Using PBE+D3(BJ) in Quantum ESPRESSO, we look for the biaxial strain in the (010) plane at which InS (C2/m) has a maximum zone-centre phonon frequency without LO shift of 273.5 cm⁻¹, give or take 0.9 cm⁻¹. Runs are limited to 0, +1, +2 and +3 %, and no other setting can be chosen.

We start at 0 % and obtain 290.7 cm⁻¹. With the first result too high and the first setting already at the edge of the range, there is only one direction left to search. Running +1 % next gives 284.1 cm⁻¹.

A linear estimate based on the last two runs points to about +2.6 %. At +3 %, the closest setting available, we obtain 272.9 cm⁻¹. Since this is close enough to 273.5 cm⁻¹, within the tolerance, no further runs are needed. The search took three runs in total.

The table below lists every run described above, in the order in which it was made.

```
strain (%)	max. phonon at Γ, no LO shift (cm⁻¹)
0	290.7
1	284.1
3	272.9
```